# Worked example: the biaxial strain in the (001) plane at which Si (diamond) reaches a given band gap

For Si (diamond) we seek the biaxial strain in the (001) plane that brings its band gap to 1.27 eV, allowing a tolerance of 0.01 eV. The calculations are run with SCC-DFTB in DFTB+. Runs are available at -1, -0.5, 0, +0.5 and +1 % only, so the answer must be sought among these settings.

The first run, at +0.5 %, gives 1.16 eV.

This is too low, and a single run cannot tell us which way to go, so a second run is made at +1 %. It gives 1.06 eV.

A linear estimate from the last two runs puts the target at roughly -0.05 %. The nearest setting we can use is 0 %, and there the result is 1.27 eV.

This is within the tolerance, so the search stops here.